### Finding the pressure that gives LiF (rock salt) the wanted density

I want to know at which pressure the density of LiF (rock salt) comes to 2.795 g/cm³, within 0.020 g/cm³. To find out, I run PBEsol calculations in VASP. For this question, I am limited to 0, 3, 6 and 12 GPa.

I begin at 12 GPa, which gives 3.040 g/cm³.

My result is too high at this point. Since pressure raises the density, the next setting should be 6 GPa. It gives 2.879 g/cm³.

A linear estimate based on the last two runs gives about 2.9 GPa. Since 3 GPa is the nearest setting available, I run it and find 2.788 g/cm³.

That meets the tolerance, and the search is complete.